I sought the share of Se replaced by S at which the effective hole mass of GaIn3Se4 (Pm) reaches 0.20 mₑ within 0.01 mₑ, using PBE+D3(BJ) calculations in the unnamed plane-wave code. Calculations can be carried out only at the following settings: 0, 25, 50, 75 and 100 %.

I started the search at 100 %, which gave 0.28 mₑ. Starting from an extreme setting gave a value that was too high. With every remaining setting on one side, 75 % was tried next, and the result was 0.24 mₑ.

A straight line through the last two runs reaches the target at about 50 %. The nearest available setting is 50 %, which gave 0.20 mₑ. With this value inside the tolerance, I stopped the search after three runs in total.